## Finding a target maximum zone-centre phonon frequency without LO shift among crystals of space group P6_3mc

Among 10 crystals of space group P6_3mc, we look for one that reaches a maximum zone-centre phonon frequency without LO shift of 380 cm⁻¹, within 7 cm⁻¹, calculating each candidate with PBE+D3(BJ) in GPAW.

The following table collects the volume per atom of the candidates, as earlier calculations give it.

| candidate | volume per atom (Å³) |
|---|---|
| VBiC2 | 16.6 |
| ReTeS | 19.7 |
| MoTeSe | 21.7 |
| ReSeS | 17.8 |
| Ga2TeSe | 27.3 |
| GaInTe2 | 32.4 |
| MoSeS | 18.4 |
| GaInS2 | 23.8 |
| GaInSe2 | 26.8 |
| In2SeS | 27.7 |

The choice follows a trend from earlier results for crystals of space group P6_3mc: those with a larger volume per atom mostly have a lower maximum zone-centre phonon frequency without LO shift. The first candidate, GaInSe2, gives 270 cm⁻¹. A smaller volume per atom should raise the value, so we try MoTeSe (21.7 Å³) and find 322 cm⁻¹. The value falls short, so the search moves to a smaller volume per atom. ReTeS, at 19.7 Å³, returns 376 cm⁻¹. That matches the target of 380 cm⁻¹, and the search stops after three runs.